Task: find the pressure at which the shortest interatomic distance of C (Pm-3n) reaches 1.913 Å within 0.001 Å, using PBEsol calculations in the unnamed plane-wave code. Runs can be made at -2, -1, 0, 0.3, 0.7, 1.5, 3, 5, 7.5 and 10 GPa only.

First, at 10 GPa, the result is 1.876 Å. Value too low. Since pressure usually brings the atoms closer together, next: 3 GPa, giving 1.898 Å.

A linear estimate puts the target at about −1.77 GPa, so −2 GPa is next and gives 1.916 Å. The last two runs, joined by a straight line, point to about −1.17 GPa. At −1 GPa, the closest available, the result is 1.913 Å. This is within the tolerance of the target, so the search ends.